PBEsol calculations in VASP 6.6.1 are used to find, among 11 crystals of the Cu3Au type, one with a density of 6.45 g/cm³. A result within 0.30 g/cm³ counts as a match. Candidates are calculated one by one. For all candidates, the mean atomic mass is known in advance. It is listed here.

```
candidate	mean atomic mass (u)
KPb3	165.17
Nb3Ge	87.84
Zr3Ti	80.38
ZrHg3	173.25
SrIn3	108.02
Ce3Tl	156.19
Pd3Sn	109.49
CaLi3	15.22
Pt3Rh	172.04
Nb3Sn	99.36
Nb3Pb	121.48
```

Earlier results for crystals of the Cu3Au type show that a higher mean atomic mass mostly goes with a higher density. This guides the choice of candidates.

The search starts with Ce3Tl. The result is 9.93 g/cm³.

Too high. Nb3Pb is chosen next for its lower mean atomic mass of 121.48 u. The result is 10.82 g/cm³.

Nb3Pb did not behave as the rule of thumb expects. Its result went further from the target. So the mean atomic mass alone does not decide. Since the result exceeds the target, the search turns to Zr3Ti, whose mean atomic mass is lower, at 80.38 u. Its result is 6.40 g/cm³.

This crystal is the one sought. The search ends.